To find the strain along [001] under uniaxial stress that brings the density of CdS (zinc blende) to 4.88 g/cm³ (within 0.01 g/cm³), I ran a series of Stillinger-Weber calculations with LAMMPS. The settings available are -2, -1, 0, +1 and +2 %. No other values can be run.

The run at 0 % is the starting point, and it yields 4.83 g/cm³.

At this point the result is too low. The physics helps here: stretching a crystal usually lowers its density. So -2 % is the sensible next step, and it returns 4.88 g/cm³. That is within the tolerance, so the search stops here.